Among 9 crystals of 5 elements, which has a density of 7.2 g/cm³? We accept a deviation of 0.1 g/cm³. The density comes from MACE-MPA-0 calculations in MACE 0.3.16, one candidate at a time. The mean atomic mass is already known for each candidate.

| candidate | structure | mean atomic mass (u) |
|---|---|---|
| Hf4SiGeSn2O16 | P-4m2 | 55 |
| Sr4Sc2TaNbO12 | I4/mmm | 45 |
| LaDyRu6BC3 | P-6m2 | 80 |
| Mn3Co3SbAsP | P-6 | 63 |
| HfSiGeSnO8 | Pmmm | 44 |
| Al5Ni2CuPtIr | Cm | 70 |
| Ba2Sc4ZrHfO12 | Pm | 46 |
| Sc2In2CdHgC4 | P-4m2 | 68 |
| SrNbCrPbO6 | F-43m | 54 |

Among crystals of 5 elements, those with a higher mean atomic mass mostly have a higher density, according to earlier results. The search follows this.

The first candidate is LaDyRu6BC3. Its density comes out as 10.1 g/cm³. That is too high. So we take a crystal with a lower mean atomic mass: SrNbCrPbO6, at 54 u. It gives 6.8 g/cm³. A straight line through the last two results puts the target at a mean atomic mass of about 57 u. The closest remaining candidate is Hf4SiGeSn2O16, at 55 u. It gives 7.3 g/cm³. That matches the target of 7.2 g/cm³. The search ends here.